The target is a density of 5.49 g/cm³ for CaMn2Sb2 (P-3m1), with a tolerance of 0.03 g/cm³. The pressure is varied between runs, each calculated with r2SCAN in the unnamed plane-wave code. At settings other than 0, 2, 4 and 6 GPa, no runs could be done.

The first run, at 0 GPa, gives 4.95 g/cm³.

The current result is too low, and pressure raises the density. This fixes the side on which the next setting is chosen. At 4 GPa the calculation gives 5.33 g/cm³.

A straight line through the last two runs reaches the target at about 5.7 GPa. The nearest available setting is 6 GPa, which gives 5.50 g/cm³.

This lies within the tolerance, and the search ends after three runs.